# Band gap across crystals of space group Cm that contain nitrogen: finding a match to the target

Out of 11 crystals of space group Cm that contain nitrogen, which one has a band gap of 1.60 eV within 0.08 eV? Candidates are calculated one at a time with LDA in GPAW to answer this. The geometries used here come from an earlier relaxation with PBEsol.

Each candidate comes with a known mean atomic mass, listed here.

| candidate | mean atomic mass (u) |
|---|---|
| Al3Ga4As3N4 | 46 |
| Al3Ga4Sb3N4 | 56 |
| Ga2AsN | 57 |
| Al2BAsN4 | 24 |
| AlGa3In2N6 | 46 |
| Ga3B3As2N4 | 37 |
| AlGa4BN6 | 33 |
| Al2In3N5 | 47 |
| Ga4InBN6 | 41 |
| Al2GaInN4 | 37 |
| Sc2GaIn3N6 | 49 |

Since earlier results for crystals of space group Cm that contain nitrogen show that a higher mean atomic mass mostly comes with a smaller band gap, that relation is used to decide which candidate to try.

For the first candidate, AlGa3In2N6, the calculated band gap is 0.69 eV. Being too low, this calls for a candidate with a mean atomic mass that is lower. Ga3B3As2N4, at 37 u, gives 1.60 eV. This crystal fits the requirement, so no further candidates need to be checked.